### Screening crystals of space group P3m1 by mean nearest-neighbour distance

revTPSS calculations in VASP 6.6.1 are run on 16 crystals of space group P3m1, one at a time, until one shows a mean nearest-neighbour distance of 2.3015 Å within 0.0300 Å.

Known values of mean atomic mass for all candidates:

```
candidate  mean atomic mass (u)
Ge7C                         65
Mg4SiSnO8                    27
GeSnSeS                      76
ScInN2                       47
TaWMoAs3                    114
GaIn2Sb3                    111
HfTaC                       124
Ge7Sn                        78
ScAlN2                       25
SiGe                         50
GaInAs2                      84
B2SbN                        39
In2CS                        68
ScBN2                        21
Al3AsP2                      36
ScGaN2                       36
```

Earlier calculations on crystals of space group P3m1 show mean atomic masses and mean nearest-neighbour distances rising mostly together: a higher mean atomic mass tends to come with a larger mean nearest-neighbour distance. The search relies on this. The first calculation, for ScBN2, gives a mean nearest-neighbour distance of 1.6976 Å. The value is too low. Moving to a higher mean atomic mass, we take Ge7Sn, whose mean atomic mass is 78 u, and obtain 2.4903 Å. Drawing a straight line through the last two points gives a mean atomic mass of about 64 u for the target. Ge7C, with 65 u, is the nearest remaining candidate and gives 2.2975 Å. This crystal is the match, and the search concludes.